Among 9 crystals that contain nitrogen, find one with a band gap of 1.400 eV (tolerance 0.100 eV). Calculations: LDA in FLEUR, one candidate per run. The crystal structures used here were relaxed with rev-vdW-DF2 first. Known mean atomic mass of each candidate:

```json
[
  {"candidate": "BN (P6_3/mmc)", "mean atomic mass (u)": 12},
  {"candidate": "AsN (Cmc2_1)", "mean atomic mass (u)": 44},
  {"candidate": "BN (wurtzite)", "mean atomic mass (u)": 12},
  {"candidate": "AlB3N4 (Pm)", "mean atomic mass (u)": 14},
  {"candidate": "Ga2PN (P-6m2)", "mean atomic mass (u)": 46},
  {"candidate": "BSbN2 (P-6m2)", "mean atomic mass (u)": 40},
  {"candidate": "BN (Fmm2)", "mean atomic mass (u)": 12},
  {"candidate": "B2SbN3 (P6_3/mcm)", "mean atomic mass (u)": 31},
  {"candidate": "BAsN2 (R3m)", "mean atomic mass (u)": 28}
]
```

The choice uses a trend from earlier results for crystals that contain nitrogen: where the mean atomic mass is higher, the band gap is mostly smaller.

The first candidate is BSbN2, with a band gap of 0.000 eV.

Too low. A lower mean atomic mass should help, so the next candidate is BAsN2, with a mean atomic mass of 28 u. It gives 1.367 eV.

So this one matches 1.400 eV, and the search ends here.